**A search through crystals of space group Cm that contain selenium for a specific effective hole mass**

To find which of 12 crystals of space group Cm that contain selenium has an effective hole mass of 0.39 mₑ within 0.03 mₑ, I calculated the effective hole mass for one candidate at a time with PBE+D3(BJ) in VASP 6.6.1.

Here are the minimum direct gaps of the candidates, taken from calculations done before:

```json
[
  {"candidate": "Sc4Bi2Te8Se", "minimum direct gap (eV)": 0.55},
  {"candidate": "Ga5InSe4S2", "minimum direct gap (eV)": 0.88},
  {"candidate": "WMo2Se6", "minimum direct gap (eV)": 1.37},
  {"candidate": "Al2TeSe", "minimum direct gap (eV)": 1.08},
  {"candidate": "In4Te2SeS", "minimum direct gap (eV)": 0.34},
  {"candidate": "Al4Te2SeS", "minimum direct gap (eV)": 1.16},
  {"candidate": "Ga7InSe4S4", "minimum direct gap (eV)": 1.07},
  {"candidate": "Mo4Se7S", "minimum direct gap (eV)": 1.14},
  {"candidate": "Pt2Sn2SeS7", "minimum direct gap (eV)": 1.17},
  {"candidate": "GaIn5Se5S", "minimum direct gap (eV)": 0.46},
  {"candidate": "Ga4Te2SeS", "minimum direct gap (eV)": 0.54},
  {"candidate": "PtSn2Se5S", "minimum direct gap (eV)": 0.81}
]
```

What helps in picking candidates is that, for crystals of space group Cm that contain selenium, earlier results mostly pair a larger minimum direct gap with a larger effective hole mass. The calculation for WMo2Se6, the first candidate, gives 0.86 mₑ. That is too high, so the next candidate should have a smaller minimum direct gap: PtSn2Se5S, with 0.81 eV. It gives 0.23 mₑ. Drawing a straight line through the last two points, the target sits near a minimum direct gap of 0.95 eV. The closest remaining crystal is Ga5InSe4S2, at 0.88 eV, which gives 0.25 mₑ. The result is below the target, so I moved to a crystal with a larger minimum direct gap, namely Ga7InSe4S4 (1.07 eV). That gives 0.31 mₑ. That is too low, so the next candidate should have a larger minimum direct gap: Al4Te2SeS, with 1.16 eV. It gives 0.39 mₑ. So this crystal is the one, found after five runs.